For CdI2 (single layer), which biaxial strain in its plane gives a band gap of 2.548 eV, within 0.007 eV? I find out by running PBE calculations in GPAW. Keep in mind that the calculations cover just -2, -1, 0, +1 and +2 %. Values in between were not computed.

I begin with 0 %, which yields 2.492 eV. I am below the target and do not yet know in which direction to go. At +1 % I get 2.523 eV. I fit a straight line to the last two runs and read off about +1.8 %. The run at +2 %, the nearest available setting, gives 2.549 eV. This is within the tolerance of the target, so I stop here after three runs.

The following table gathers the runs described above, listed in the order I ran them.

```
strain (%)  band gap (eV)
0                   2.492
1                   2.523
2                   2.549
```